**Which of the crystals of space group P3m1 reaches the wanted effective electron mass**

The aim is to find, among 8 crystals of space group P3m1, one with an effective electron mass of 0.041 mₑ, within 0.010 mₑ. Candidates are calculated one after another with PBE in the unnamed plane-wave code. The band gap of each candidate is known from earlier calculations:

```json
[
  {"candidate": "Mg4Si3SnN8", "band gap (eV)": 0.8},
  {"candidate": "GaBP2", "band gap (eV)": 0.4},
  {"candidate": "Mg2Cd4Se5S", "band gap (eV)": 1.0},
  {"candidate": "YAlInN3", "band gap (eV)": 1.6},
  {"candidate": "Al3Ga4InAs8", "band gap (eV)": 0.3},
  {"candidate": "MgZn2Cd3Se2S4", "band gap (eV)": 1.3},
  {"candidate": "MgZn5O6", "band gap (eV)": 1.0},
  {"candidate": "Ba2Ti3PbO9", "band gap (eV)": 2.6}
]
```

Previous results for crystals of space group P3m1 suggest a link: a larger band gap mostly comes with a larger effective electron mass. The choice of candidates follows this. The search starts with Mg2Cd4Se5S, which gives 0.118 mₑ. That is too high, so the next candidate has a smaller band gap: GaBP2, with 0.4 eV. It gives 0.322 mₑ. For GaBP2 the value went the wrong way, contrary to the rule of thumb. The band gap alone does not decide the outcome, and the search continues. Since the value is too high, Al3Ga4InAs8 is chosen next for its smaller band gap, 0.3 eV. It gives 0.036 mₑ. That matches the target of 0.041 mₑ, so this is the crystal sought. The search stops here.